Search over strain along [010] under uniaxial stress for a target density in HfO2 (Pca2_1)

The search described below seeks the strain along [010] under uniaxial stress at which HfO2 (Pca2_1) has a density of 10.54 g/cm³, within 0.01 g/cm³, with every run done with PET-MAD-S 1.6 in UPET. Runs are available at -3, -2, -1 and 0 % and at no other settings, which means the setting in question can only be one of these.

Starting at 0 %, the calculation gives 10.46 g/cm³. It is known that stretching a crystal usually lowers its density. With the current value too low, this pointed the search toward -2 %, and the run there gave 10.55 g/cm³. Since the value is within the tolerance, the search ends at this run, having used two runs in total. By interpolation between the runs, exactly 10.54 g/cm³ would fall at about -1.78 %.